# Searching crystals of space group P3m1 that contain carbon for a target Young's modulus

Search over 14 crystals of space group P3m1 that contain carbon. Target Young's modulus: 232.0 GPa within 10.0 GPa. Each candidate is a separate r2SCAN calculation in the unnamed plane-wave code. Earlier calculations give the formation energy for every candidate. These values are listed here.

| candidate | formation energy (eV/atom) |
|---|---|
| Hf2NbCN2 | -1.4855 |
| HfSiC2 | -0.2031 |
| TiSiC2 | -0.2894 |
| HfTa3Al2C2 | -0.6709 |
| Ta2NbSiC4 | -0.0999 |
| Hf2NbC2N | -1.2312 |
| Nb2WCN2 | -0.8924 |
| Zr2NbCN2 | -1.4853 |
| NbAlC2 | -0.1350 |
| ZrHf2CN2 | -1.6863 |
| Ta2VMoC2 | -0.5347 |
| TiAl2Mo3C2 | -0.4030 |
| ZrHfCN | -1.3713 |
| Ti2NbCN2 | -1.4698 |

The search relies on earlier results for crystals of space group P3m1 that contain carbon. In these, the Young's modulus is mostly lower where the formation energy is higher. Starting candidate: Ta2VMoC2, with 344.3 GPa. That is too high. Next comes a crystal with a higher formation energy: Ta2NbSiC4, at -0.0999 eV/atom. It gives 231.9 GPa. The target was 232.0 GPa. This crystal meets it. No further candidates are needed.